For HfSe2 (CdI2 type), we want a lattice parameter c of 6.2900 Å (within 0.0070 Å) and ask which share of Hf replaced by Ti gives it. Calculations with optPBE-vdW in VASP 6.6.1 were used to find out. Our choice was restricted to the settings we could actually run, which were 0, 25, 50, 75 and 100 %.

We started at 75 % and got 6.2731 Å. The value is below the target, but from a single run we do not know in which direction to move. A second run at 100 % gives 6.2268 Å. The direction was wrong. On the other side, at 50 %, the result is 6.2935 Å. This meets the target of 6.2900 Å within the tolerance, which ends the search. Interpolated from our runs, the setting for exactly 6.2900 Å is about 54.3 %.